Among 14 crystals that contain phosphorus, we searched for one with a volume per atom of 16.52 Å³, within 0.70 Å³, calculating the volume per atom with BLYP in VASP for one candidate at a time. The mean atomic mass, already known for every candidate, is listed in the following table.

| candidate | mean atomic mass (u) |
|---|---|
| AlP (wurtzite) | 29.0 |
| Ta5NbP6 (P-6) | 98.6 |
| BP (zinc blende) | 20.9 |
| B2AsP (P-4m2) | 31.9 |
| Sr2Ti2P2OF2 (I4/mmm) | 43.0 |
| Li2Zn2AsP (P-4m2) | 41.8 |
| Y3ZnTlP4 (P-43m) | 73.4 |
| InP (wurtzite) | 72.9 |
| MgSiP2 (I-42d) | 28.6 |
| BP (wurtzite) | 20.9 |
| GaP (wurtzite) | 50.3 |
| Al2PN (R-3m) | 24.7 |
| B2PN (P3m1) | 16.7 |
| AgPN2 (I-42d) | 41.7 |

Among crystals that contain phosphorus, a higher mean atomic mass had mostly gone with a larger volume per atom in earlier results, and this was used to select the next candidate.

The first candidate was MgSiP2, with a calculated volume per atom of 21.94 Å³. To lower the result, we selected B2PN, whose mean atomic mass of 16.7 u was lower, and obtained 9.11 Å³. From a straight line through the two latest results, the target was expected near a mean atomic mass of 23.6 u. We therefore calculated Al2PN, with 24.7 u, and obtained 12.53 Å³. The interval from 24.7 u to 28.6 u in mean atomic mass was indicated by the results and the search rule as the location of the wanted crystal. No untried candidate lay within it, so the search was closed. The closest computed value was that of Al2PN, 12.53 Å³.